## Searching among crystals of four elements for a prescribed effective hole mass

Which of 12 crystals of four elements has an effective hole mass of 1.68 mₑ, within 0.06 mₑ, is examined here with LDA in VASP 6.6.1, the effective hole mass being calculated for one candidate at a time. Earlier calculations provide the minimum direct gap for each candidate, as summarized below.

\begin{tabular}{lrr}
\hline
candidate & structure & minimum direct gap (eV) \\
\hline
SiGeSn2O8 & C2/m & 1.7 \\
LaAl2BiO6 & R32 & 2.9 \\
Mg2CdHg2Te5 & I-4m2 & 0.5 \\
Al3GaAsP3 & R3m & 1.7 \\
Y4Te4SeS & Imm2 & 0.8 \\
BaHf2PbO6 & Amm2 & 3.9 \\
Zr2HfTiO8 & Pmm2 & 2.8 \\
Sc2Ga2InN5 & R-3m & 1.3 \\
BaCaTi2O6 & Pm & 2.2 \\
Al2GaSb2As & Imm2 & 0.5 \\
CsKCdSe2 & P-4m2 & 1.2 \\
ZnIn2Se2S2 & Cmm2 & 0.9 \\
\hline
\end{tabular}

In earlier results for crystals of four elements, crystals with a larger minimum direct gap were mostly found to have a larger effective hole mass, and this was taken into account in choosing the next candidate.

1. The first crystal examined is Sc2Ga2InN5, and its effective hole mass is 0.74 mₑ.
2. The value is too low, and LaAl2BiO6, having a larger minimum direct gap of 2.9 eV, is therefore examined. It gives 1.66 mₑ.

This crystal is therefore the one that was sought, and the search was concluded after two runs.